**Screening crystals that contain carbon for a wanted band gap**

The question is which of 9 crystals that contain carbon has a band gap of 2.7 eV, within 0.1 eV. The band gap is calculated for one candidate at a time with r2SCAN+rVV10 in the unnamed plane-wave code. The table below lists the mean nearest-neighbour distance of each candidate, as known from earlier calculations.

```
candidate  structure  mean nearest-neighbour distance (Å)
ZrTa6C7         Immm                                 2.23
ZrSi6C7          R3m                                 1.91
Si2GeC          Pmm2                                 2.09
H4SeC7          Pbca                                 1.23
MgBe3C8         Immm                                 1.46
GeSiC2         P-6m2                                 1.82
H2C6S2I2O        P-1                                 1.43
HC2           P2_1/c                                 1.20
Sn7C           P-43m                                 2.49
```

Earlier results for crystals that contain carbon suggest that a larger mean nearest-neighbour distance usually goes with a smaller band gap, and we use that to guide the choice.

I started with MgBe3C8, whose band gap comes out as 2.1 eV. That is too low, so the next candidate should have a smaller mean nearest-neighbour distance: H4SeC7, with 1.23 Å. It gives 2.7 eV. With this result the crystal counts as a match for 2.7 eV, and no further candidates need to be checked.